Which of 16 crystals of space group P3m1 that contain chlorine has an effective electron mass of 0.419 mₑ, within 0.030 mₑ? I worked through them one at a time with PBE+D3(BJ) calculations in VASP.

The table below lists the band gap of every candidate, as known from earlier calculations.

```
candidate   band gap (eV)
Ag4I3Cl               1.1
Na2CuBr2Cl            1.6
Mg2BrCl3              4.6
ZrPCl                 1.7
Sb2Te2ICl             0.6
ZnPbNCl               1.4
Ca2BrCl3              4.9
CuBiAsCl              0.7
As2Te2ICl             0.7
Li4I3Cl               4.4
NaInCl4               0.4
NaSbI2Cl2             1.4
Cd2BrCl3              2.9
Bi2Te2ICl             1.0
Li2CuBr2Cl            2.2
CuBiSbCl              0.5
```

For crystals of space group P3m1 that contain chlorine, earlier results show that those with a larger band gap mostly have a larger effective electron mass, so I used that to guide the choice.

For Li2CuBr2Cl, my first candidate, the effective electron mass is 0.362 mₑ. To bring the value up, Cd2BrCl3 is chosen for its larger band gap (2.9 eV). Result: 0.342 mₑ. That result for Cd2BrCl3 goes against the trend, so the band gap alone doesn't decide it. I continued from this point. To bring the value up, Li4I3Cl is chosen for its larger band gap (4.4 eV). Result: 0.389 mₑ. So this is the crystal I was looking for.